## Share of Si replaced by Ge required for a given lattice parameter c in Si3Sn (P3m1)

Calculations with GFN1-xTB in tblite locate the share of Si replaced by Ge that brings the lattice parameter c of Si3Sn (P3m1) to 6.85 Å, within 0.01 Å. The computed data cover only the settings 0, 33.3, 66.7 and 100 %.

The first run, at 0 %, gives 6.79 Å. The next run uses 66.7 % and gives 6.85 Å. It lies on the only remaining side, because the first run, at an extreme setting, was too low. This is within the tolerance of the target, and the search ends.